Target: a mean nearest-neighbour distance of 3.0935 Å within 0.0010 Å for Na2AgI3 (P-3m1). Variable: biaxial strain in the (0001) plane. Calculations: PBEsol, GPAW. Restriction: the setting is limited to -0.8, 0, +0.8 and +1.6 %.

Run 1 (0 %): 3.1020 Å.
The value so far is too high. Since stretching a crystal usually moves its atoms apart, the next setting is -0.8 %, on the side this indicates. It gives 3.0940 Å.
This is within the tolerance, and the search ends.